We looked for a crystal with a density of 12.9 g/cm³, within 0.2 g/cm³, among 14 crystals that contain tantalum. Each candidate was calculated in turn with r2SCAN in the unnamed code. Already known for all candidates was the mean atomic mass, as shown in the following table.

| candidate | structure | mean atomic mass (u) |
|---|---|---|
| Ta3W5 | Im-3m | 182.8 |
| TaNbMoC3 | I4mm | 67.6 |
| TiTaCu2 | Heusler | 89.0 |
| TiTa2Nb2N5 | I4/mmm | 66.6 |
| TiTa2Mo3 | P4/mmm | 116.3 |
| TaWO4 | Cmmm | 71.5 |
| ZrHfTa2Si2 | Fmm2 | 114.6 |
| TiTaCo6 | P-6m2 | 72.8 |
| ZrTa3C4 | P2_1/m | 85.3 |
| TaPd3Rh5 | Imm2 | 112.8 |
| Ta2O5 | Pmm2 | 63.1 |
| ZrTaC2 | P-4m2 | 74.0 |
| Mg2TaAlO6 | Fm-3m | 35.3 |
| ZrTa | Cmmm | 136.1 |

The selection was guided by earlier results for crystals that contain tantalum, in which the density was mostly higher where the mean atomic mass was higher.

A first calculation, for Ta3W5, gave a density of 18.4 g/cm³.

Since the result was too high, the search moved to TaPd3Rh5, a crystal with a lower mean atomic mass of 112.8 u. Its value was 13.0 g/cm³.

The crystal examined last was accordingly the one being looked for.